For GeSnTeSe (Pm), which pressure gives a mean nearest-neighbour distance of 2.7264 Å, within 0.0005 Å? We answer this with calculations in VASP, using rev-vdW-DF2. The choice of settings is limited to 0, 0.5, 1 and 1.5 GPa, and no further values can be calculated.

At 0 GPa, the starting point, the result is 2.7335 Å.

The value so far is too high. Since pressure usually brings the atoms closer together, the next setting to try is 1 GPa, which gives 2.7261 Å. That is close enough to the target to count, and the search ends here.